Finding the biaxial strain in the (001) plane at which Si3N4 (Fd-3m) reaches a target mean nearest-neighbour distance

For Si3N4 (Fd-3m), the biaxial strain in the (001) plane is varied until the mean nearest-neighbour distance comes to 1.809 Å, within 0.001 Å. The calculations use r2SCAN in the unnamed code. Only the settings -1.5, -0.75, 0, +0.75 and +1.5 % are available for runs.

Starting at 0 % gives 1.803 Å. The result so far is too low, and stretching a crystal usually moves its atoms apart. This points to +0.75 %. Result: 1.806 Å. A linear estimate from the last two runs puts the target near +1.50 %. The next run is at +1.5 %, the closest setting available, and gives 1.809 Å. The target of 1.809 Å is reached at +1.5 %, with 1.809 Å, after three runs.